This section seeks the biaxial strain in the (100) plane at which ZrHfCo4Si4 (C2/m) attains a density of states near the Fermi level of 0.50 states/eV per atom, to within 0.01 states/eV per atom, using PBEsol as implemented in CP2K 2026.2. Structural relaxation had been performed earlier with PBE, and the resulting crystal structures were used as they were. Calculations are available only at -0.75, 0, +0.75 and +1.5 %, so the answer can be given only in terms of these settings.

A first calculation at +0.75 % gives a value of 0.56 states/eV per atom. Since the result is too high and the direction of change is not yet known, a second run is carried out at 0 %, which yields 0.53 states/eV per atom.

Drawing a straight line through the two most recent runs places the target at roughly -0.75 %, so the next run is made at the nearest available setting, -0.75 %, and gives 0.50 states/eV per atom. No further calculation is required, as this result already lies within the tolerance.